Search over shear strain between [110] and [001] for the mean nearest-neighbour distance of Al4GaIr5 (P4/mmm)

Target: mean nearest-neighbour distance of 2.5934 Å for Al4GaIr5 (P4/mmm), within 0.0030 Å. Setting to vary: shear strain between [110] and [001]. Calculations with PBEsol in the unnamed code. Settings are limited to 0, +1.5, +3 and +4.5 %. Other values cannot be run.

At +3 % the value is 2.5572 Å. Value too low so far. Direction unknown, so tried +1.5 %. Got 2.5748 Å. A line through the last two points hits the target near −0.1 %. Closest option is 0 %. Got 2.5918 Å. Close enough to 2.5934 Å. Search done after three runs.